# Density of RuP2 (Pnnm) as a function of strain along [100] under uniaxial stress

Calculations with r2SCAN, performed in VASP, are used to determine the strain along [100] under uniaxial stress at which RuP2 (Pnnm) attains a density of 6.145 g/cm³, within 0.004 g/cm³. Results may be obtained at 0, +1, +2 and +3 %, but not at intermediate or other settings.

A first calculation at 0 % gives a value of 6.199 g/cm³. At this stage the result was too high. It is known that stretching a crystal usually lowers its density. Accordingly, the search moved to +1 %, where the calculated value was 6.172 g/cm³. A linear estimate from the last two runs places the target near +2.0 %. The closest available setting is +2 %, which gives 6.144 g/cm³. As this is within the tolerance of the target value, no further runs were made. The search required three runs.